## Mean nearest-neighbour distance of ZnHgSiSe2S2 (P-4) as a function of biaxial strain in the (110) plane

The aim is to find the biaxial strain in the (110) plane at which ZnHgSiSe2S2 (P-4) has a mean nearest-neighbour distance of 2.2805 Å within 0.0010 Å, using PBEsol calculations in VASP 6.6.1. Runs are available only at -3, -1.5, 0, +1.5 and +3 %.

The search starts at -3 %, where the value is 2.2779 Å. The current value is too low, and stretching a crystal usually moves its atoms apart. This points to -1.5 % as the next setting. It gives 2.2845 Å. The target of 2.2805 Å lies between the results for the neighbouring settings -3 % and -1.5 %, but neither is within the tolerance. The closest is -3 %, with 2.2779 Å. A straight line between the two results reaches the target at about -2.4 %.